Here we ask which of 11 crystals of space group P1 comes within 0.1 eV of a minimum direct gap of 5.6 eV. Calculations with PBE in the unnamed code are run for one candidate after another.

From earlier calculations, we already know the mean nearest-neighbour distance of each candidate. The table below lists these values.

\begin{tabular}{lr}
\hline
candidate & mean nearest-neighbour distance (Å) \\
\hline
Mg4SiGe3N8 & 1.89 \\
Na3LiFe4Se8 & 2.46 \\
Zn4SiGe3N8 & 1.87 \\
Na3LiFe4S8 & 2.33 \\
SiO2 & 1.63 \\
AlInSiGeO7 & 1.75 \\
YAl6InO12 & 1.84 \\
YGa9In2N12 & 1.99 \\
Na3LiFe4O8 & 1.95 \\
GaInSiGeO7 & 1.77 \\
LuYAl6O12 & 1.84 \\
\hline
\end{tabular}

Earlier results show that, for crystals of space group P1, the minimum direct gap is mostly smaller where the mean nearest-neighbour distance is larger. This is the rule we use to pick candidates. First up is YGa9In2N12. Its minimum direct gap is 1.2 eV. The value lies below the target, so we turn to SiO2, whose mean nearest-neighbour distance of 1.63 Å is smaller. It comes out at 5.6 eV. So this crystal is the one we were searching for, and we can stop here.